**Finding the strain along [001] under uniaxial stress that gives Ca4As2O (I4/mmm) a chosen volume per atom**

The aim is to find the strain along [001] under uniaxial stress that brings the volume per atom of Ca4As2O (I4/mmm) to 23.526 Å³, to within 0.020 Å³. Each run is a calculation with MACE-MPA-0 in MACE. Calculations are available only at -1, 0, +1 and +2 %.

The calculation at 0 %, the first in the series, gives 23.267 Å³.

The value found up to this point is too low. Stretching a crystal usually gives it more volume, so the search moves to +2 %, where the result is 23.538 Å³.

This meets the target of 23.526 Å³ within the tolerance, which ends the search.

Between the runs, a value of exactly 23.526 Å³ would lie at roughly +1.91 %.